**InN (rock salt): adjusting share of In replaced by Sc to obtain a required Young's modulus**

This brief records a search for the share of In replaced by Sc that brings the Young's modulus of InN (rock salt) to 399 GPa, to within 6 GPa, using r2SCAN as implemented in VASP. Results can be obtained at 0, 25, 50, 75 and 100 %. Intermediate or additional settings are not available.

A first calculation is made at 0 %, with the result 273 GPa.

An extreme setting was used for the first run, and the resulting value fell short of the target. The remaining settings all lie on one side of it. Of these, 50 % came next and gave 313 GPa.

Moving further in the same direction, the next run is made at 100 %, with the result 398 GPa.

The target is thereby reached within the tolerance, which ends the search after a total of three runs.